The target for CaMgSi2O6 (C2/c) is a band gap of 4.958 eV, within 0.006 eV. The setting to find is the strain along [010] under uniaxial stress, and PBE calculations in Quantum ESPRESSO 7.5 are used for it. The available settings are -1.5, -0.75, 0, +0.75 and +1.5 %, and no others.

We start at 0 % and get 4.998 eV. The value is above the target. To see which way the setting acts, we try -1.5 % and get 5.044 eV. A linear estimate from the last two points puts the target near +1.30 %. We run the closest available setting, +1.5 %, and get 4.945 eV. The results at 0 % and +1.5 % lie on either side of the target. A run at +0.75 %, between the two, gives 4.973 eV. No available setting hits 4.958 eV. It lies between the results of the neighbouring settings +0.75 % and +1.5 %, and both miss the tolerance. Closest is +1.5 % at 4.945 eV. By linear interpolation, the target would be reached at about +1.15 %.